At what strain along [001] under uniaxial stress does the volume per atom of Na2CO3 (C2/m) reach 12.208 Å³, within 0.020 Å³? Calculations with PET-OMat-S in UPET 0.3.1 answer the question. The calculations could be run only at 0, +1, +2 and +3 %.

The first run, at 0 %, gives 12.009 Å³.

The value stands too low at this point. Because stretching a crystal usually gives it more volume, the right move is clear. The search goes to +1 %. There it finds 12.085 Å³.

By a linear estimate, the target lies near +2.6 %. The next run uses the closest setting, +3 %. It returns 12.248 Å³.

The runs at +1 % and +3 % bracket the target. A run at +2 %, in between, gives 12.167 Å³.

No setting hits the target. The results for +2 % and +3 %, two neighbouring settings, bracket 12.208 Å³. Both miss by more than the tolerance. The nearest is +3 %, which gives 12.248 Å³. Drawing a straight line between the two results puts the target at roughly +2.5 %.